We look for a bulk modulus of 95.44 GPa, within 8.00 GPa, among 11 crystals that contain carbon, calculating one candidate at a time with SevenNet-l3i5+D3(BJ) in SevenNet.

From earlier calculations we already know the formation energy for each candidate:

| candidate | structure | formation energy (eV/atom) |
|---|---|---|
| Si3CO8 | C2 | −2.305 |
| GeC3O8 | C2 | −1.045 |
| ZrSi4C5 | R3m | −0.133 |
| SiH22C16Br6N2F2 | P-1 | −0.353 |
| HfSiC2 | R3m | −0.066 |
| GeCO4 | F-43m | −0.991 |
| Al2CO | F-43m | −1.150 |
| Si4SnC5 | R3m | −0.004 |
| SiC | wurtzite | −0.314 |
| CSO | R3m | −0.526 |
| Sr2SiCO6 | R32 | −2.521 |

In earlier results for crystals that contain carbon, the bulk modulus mostly rises with the formation energy, so a higher formation energy points to a higher bulk modulus. This guides our choice.

Starting with HfSiC2, we get a bulk modulus of 162.80 GPa. That is too high, so the next crystal should have a lower formation energy: GeCO4, with −0.991 eV/atom. It gives 162.12 GPa. The result is above the target, so we move to a lower formation energy. The crystal Al2CO, at −1.150 eV/atom, gives 151.40 GPa. To come down, we choose Si3CO8, whose formation energy is lower, at −2.305 eV/atom. Its result is 32.58 GPa. After four runs, we stop. The results and the search rule point to a formation energy between −2.305 eV/atom and −1.150 eV/atom for the wanted crystal. No candidate left untried has a value there. The nearest we found was 151.40 GPa, for Al2CO.